Goal: find among 10 point defects in crystals that contain hafnium one with a substitution energy of 0.98 eV within 0.20 eV. Candidates are calculated one after another using PET-MAD-S 1.6+D3(BJ) in UPET 0.3.1. The following table gives the change in volume per atom of each candidate. All values come from earlier calculations.

| candidate | crystal structure | defect | change in volume (%) |
|---|---|---|---|
| ZrHfSeS3 | P3m1 | Cl-doped, cell of 24 atoms | -0.873 |
| Zr2HfSe4S2 | P3m1 | P-doped, cell of 36 atoms | -1.008 |
| Sr2HfSnO6 | I4/m | Al-doped, cell of 40 atoms | -2.173 |
| HfSn3SeS7 | Pm | Al-doped, cell of 24 atoms | -2.389 |
| HfSe2 | CdI2 type | Sb-doped, −3% biaxial strain in the (0001) plane, cell of 27 atoms | 0.010 |
| HfSnS4 | P2/m | La-doped, +1.5% biaxial strain in the (100) plane, cell of 24 atoms | 1.207 |
| HfIN | R-3m | Y-doped, cell of 24 atoms | 1.647 |
| Ba2HfPbO6 | Fm-3m | Sb-doped, cell of 40 atoms | -1.582 |
| HfS2 | CdI2 type | Zr-doped, cell of 27 atoms | 0.161 |
| ZrHfSe2S2 | P-3m1 | Cl-doped, cell of 24 atoms | -0.938 |

Known trend for point defects in crystals that contain hafnium: change in volume per atom and substitution energy mostly rise together. The choice of candidates follows this.

Zr-doped HfS2 is calculated first. It gives 0.02 eV.

The result is below the target. La-doped HfSnS4 has a larger change in volume per atom (1.207 %) and is tried next. It gives 0.84 eV.

The target was 0.98 eV. This crystal meets it. No further candidates are needed.